## Finding the strain along [001] under uniaxial stress that gives BaTi2Sb2S (P4/mmm) the wanted volume per atom

We want to find the strain along [001] under uniaxial stress at which BaTi2Sb2S (P4/mmm) has a volume per atom of 24.63 Å³, within 0.02 Å³. The runs are done with PET-OMat-S in UPET. Keep in mind that calculations are available only at -0.8, 0, +0.8 and +1.6 %, so the answer has to be one of these settings.

The calculation at 0 % comes out at 24.76 Å³.

So far the result is too high. Recall that stretching a crystal usually gives it more volume. Following that, we try -0.8 % next and obtain 24.64 Å³. That is within the tolerance, which ends the search after two runs.